To establish the strain along [1-100] under uniaxial stress at which the volume per atom of Sc2GaInO6 (R3) equaled 11.485 Å³ to within 0.008 Å³, a series of PBEsol calculations was run in the unnamed plane-wave code. Only the settings -1.5, 0, +1.5 and +3 % were available for the calculations.

At 0 %, the initial run resulted in 11.379 Å³.

The result was too low, so the next setting was taken on the side indicated by the relation that stretching a crystal usually gives it more volume. +3 % was then calculated, giving 11.481 Å³. This met the target of 11.485 Å³ within the tolerance, completing the search after two runs.